**Finding the biaxial strain in the (001) plane that gives Mg3Zn2CdO6 (Cm) a target density**

Calculations with PBEsol in Quantum ESPRESSO are used to find out at which biaxial strain in the (001) plane the density of Mg3Zn2CdO6 (Cm) equals 4.52 g/cm³, to within 0.01 g/cm³. Calculations are possible at -1.2, 0, +1.2 and +2.4 %. Settings in between these values are not covered.

Starting at 0 %, the calculation returns 4.56 g/cm³. The current result is too high. Since stretching a crystal usually lowers its density, the next setting is chosen on the side that corrects this, which is +2.4 %. It gives 4.49 g/cm³.

From the last two runs, a linear estimate puts the target at about +1.4 %. The run is made at +1.2 %, the nearest available setting, and gives 4.52 g/cm³. With this result inside the tolerance, the workflow stops, having used three runs in total.